Pressure needed for the target lattice parameter a of TlPbI2Cl (P4/mmm)

This report tracks a search for the pressure that brings the lattice parameter a of TlPbI2Cl (P4/mmm) to 6.0645 Å within 0.0200 Å, using PET-MAD-S 1.6 in UPET. Calculations can be run at 0, 1.5, 3 and 4.5 GPa and at no other settings.

Starting at 0 GPa gives 6.3249 Å. The value so far is too high. Since pressure usually shortens the lattice parameters, the next run used 1.5 GPa, which gave 6.1818 Å.

A straight line through the last two runs reaches the target at about 2.7 GPa. The nearest available setting, 3 GPa, gives 6.0727 Å. That lies within tolerance of the target of 6.0645 Å. The search ends after three runs.